Choice of uniaxial strain along z for a target band gap of CdGa2Te4 (I-4)

For CdGa2Te4 (I-4), the uniaxial strain along z giving a band gap of 1.06 eV (within 0.01 eV) is determined by PBEsol calculations in the unnamed plane-wave code. Only the settings 0, +0.75, +1.5, +2.25 and +3 % are accessible to the calculations.

The first run, at 0 %, gives 1.13 eV. With the value of the first run too high at the extreme setting, the search can proceed in one direction only. It continues with +1.5 %, giving 1.08 eV. A straight line through the last two runs reaches the target at about +2.10 %. The nearest available setting, +2.25 %, gives 1.06 eV. At +2.25 %, with 1.06 eV, the target is met. In total, three runs were needed.